At which biaxial strain in the (110) plane does the Poisson's ratio of Si (diamond) reach 0.18, within 0.01? Calculations with PBEsol in Quantum ESPRESSO answer this. We can run the calculation at 0, +1.2, +2.4 and +3.6 % only.

First run: 0 %. Result: 0.23. Run one used an end setting and came out too high. That leaves settings on one side only. Next is +1.2 %, which gives 0.22. The value moved toward the target but did not reach it. A run further on, at +3.6 %, gives 0.18. 0.18 at +3.6 % meets the target. Done after three runs.